At which biaxial strain in the (010) plane the density of YSc3AlN5 (Cm) reaches 4.57 g/cm³, within 0.01 g/cm³, is determined below by a series of SCAN calculations in VASP. The available runs are restricted to the settings -1, -0.5, 0, +0.5 and +1 %.

The first run, at 0 %, gives 4.60 g/cm³. As the current value is too high and stretching a crystal usually lowers its density, the search moves to +1 %. The result there is 4.54 g/cm³. The last two results, joined by a straight line, reach the target at roughly +0.50 %. At +0.5 %, the nearest available setting, the result is 4.57 g/cm³. The value is within the tolerance of the target, so the search stops here, after three runs in total.